We are looking for a band gap of 2.10 eV, within 0.09 eV, among 9 crystals that contain gallium. The band gap is calculated for one crystal at a time, with PBE0 in VASP 6.6.1. The atomic positions and cell shapes were taken from a relaxation with r2SCAN. To guide the choice, we use the mean atomic mass, which is known for all candidates:

```
candidate	structure	mean atomic mass (u)
Ga2O3	Pbcn	37.5
Al3GaP4	Cm	34.3
GaAsS4	I-4	45.5
GaInN2	P3m1	53.1
Ga3InSb4	Amm2	101.4
AlGaIn2P4	R3m	56.3
GaIn3P4	Cm	67.3
AlGaIn6Te8	Amm2	112.9
GaIn5N6	P-4m2	60.7
```

This trend holds for crystals that contain gallium in earlier results: a higher mean atomic mass mostly comes with a smaller band gap. It helps us decide which candidate to try.

We start with Ga2O3, which gives 5.01 eV.

Since the result exceeds the target, the next candidate has a higher mean atomic mass. This is AlGaIn6Te8 (112.9 u), which gives 1.29 eV.

Using a linear estimate through the last two points, we aim for a mean atomic mass of about 96.5 u. That leads us to Ga3InSb4, with 101.4 u, and the result is 0.23 eV.

So Ga3InSb4 did not behave as the rule of thumb predicts. The mean atomic mass does not tell the whole story, but we continue the search. Being below the target, the result points to a lower mean atomic mass. For GaIn3P4 (mean atomic mass 67.3 u), the calculation gave 2.15 eV.

So this crystal is the one we were looking for.